**Matching a wanted minimum direct gap within a set of crystals that contain zirconium**

In this section, 9 crystals that contain zirconium were searched for one with a minimum direct gap of 4.2 eV to within 0.1 eV. The runs were made one after another with MS2 in GPAW.

Previous calculations supplied the mean nearest-neighbour distance of all candidates, which are set out in the following table.

| candidate | mean nearest-neighbour distance (Å) |
|---|---|
| LiZrAlPd (F-43m) | 2.739 |
| ZrGeO4 (P-4m2) | 1.947 |
| ZrMnIrGe (F-43m) | 2.674 |
| ZrSiO4 (F-43m) | 1.684 |
| ZrO2 (P4_2/nmc) | 2.077 |
| ZrRhAs (half-Heusler) | 2.621 |
| BaZrO3 (cubic perovskite) | 2.273 |
| ZrNiSn (half-Heusler) | 2.631 |
| ZrHfSe4 (I-4m2) | 2.642 |

Earlier results for crystals that contain zirconium had shown that those with a larger mean nearest-neighbour distance mostly had a smaller minimum direct gap, and this guided the choice. The first candidate was ZrMnIrGe, whose minimum direct gap came out at 1.0 eV. Since the result was too low, the search moved to ZrO2 (P4_2/nmc), a crystal with a smaller mean nearest-neighbour distance of 2.077 Å. Its value was 4.6 eV. The value lay above the target. The next candidate therefore had a larger mean nearest-neighbour distance: BaZrO3, with 2.273 Å, which gave 3.8 eV. At this stage the search was ended, having found no crystal that met the requirement. The guiding rule, applied to the results so far, called for a mean nearest-neighbour distance between 2.077 Å and 2.273 Å. The untried candidates were examined and none lay within those bounds. ZrO2 (P4_2/nmc) had given the nearest result, with 4.6 eV.